# Finding a crystal with a chosen volume per atom among crystals that contain antimony

Which of 12 crystals that contain antimony has a volume per atom of 17.88 Å³, within 0.70 Å³? The volume per atom is calculated with PBE in VASP, one candidate at a time. The mean atomic mass is already known for each candidate and is listed below.

```
candidate,mean atomic mass (u)
YSb (rock salt),105.3
Al4B3Sb (P1),32.8
Ga3Sb5 (P4/mmm),102.2
CdSb2O4 (Pbam),60.0
SnSb3 (Cu3Au type),121.0
Ga3BSb2 (P-4m2),77.2
SbSe2 (F-43m),93.2
NdSb (rock salt),133.0
TbSbO4 (F-43m),57.4
Ti3Sb2Se3 (P-3m1),78.0
GaSbTe4 (Cmmm),117.0
Bi3SbO3 (P4mm),113.8
```

Among crystals that contain antimony, a higher mean atomic mass has in earlier results mostly gone with a larger volume per atom. The search makes use of this.

First, NdSb is calculated, giving 32.75 Å³.

This is too high, so a crystal with a lower mean atomic mass is taken next: CdSb2O4, whose mean atomic mass is 60.0 u. It gives 17.46 Å³.

This lies within the tolerance of the target, and the crystal is the one looked for. The search ends after two runs.